The transverse strain of In2SiGeO7 (Cm) should come to -0.549 %, within 0.070 %. I searched for the strain along [010] under uniaxial stress that does this, using PBEsol in VASP 6.6.1. Keep in mind that the settings are limited to -2, -1, +1 and +2 %.

At +2 %, the result was -0.711 %.

The value so far is too low. We know that a crystal that is stretched in one direction usually shrinks across it. So I tried -1 % next. It gives 0.351 %.

The target sits between what -1 % and +2 % gave. A run at +1 %, between them, gave -0.345 %.

+1 % and +2 % are neighbours among the settings. The target of -0.549 % lies between their results, but neither is within the tolerance. The closest is +2 %, with -0.711 %. A straight line between the two reaches the target at about +1.6 %.